Calculations with PBE in Quantum ESPRESSO are used to determine the pressure at which the mean nearest-neighbour distance of SiC (zinc blende) equals 1.8878 Å, within a tolerance of 0.0010 Å. Only the settings 0, 3, 6 and 9 GPa can be used in the calculations.

The first run, at 0 GPa, gives 1.8960 Å.

The value obtained so far is too high. Since pressure usually brings the atoms closer together, the next run uses 6 GPa, which gives 1.8791 Å.

A linear estimate from the last two runs places the target near 2.9 GPa. We therefore run at 3 GPa, the closest setting available, and obtain 1.8873 Å.

Since this is within the tolerance, the search is complete.